The question was which pressure brings the volume per atom of HfO2 (P2_1/c) to 10.75 Å³, give or take 0.03 Å³. I answered it with WC runs in SIESTA. We can only run it at 0, 3, 6 and 9 GPa.

The first run, at 0 GPa, gave 11.38 Å³.

The value is too high. From physics, pressure lowers the volume per atom. So the next run uses 6 GPa. The result is 10.97 Å³.

A straight line through the two latest results hits the target near 9.2 GPa. The nearest setting is 9 GPa, and there the result was 10.77 Å³.

So 9 GPa does it, with 10.77 Å³. In total I needed three runs.

This table sums up the runs above, in order.

| pressure (GPa) | volume per atom (Å³) |
|---|---|
| 0 | 11.38 |
| 6 | 10.97 |
| 9 | 10.77 |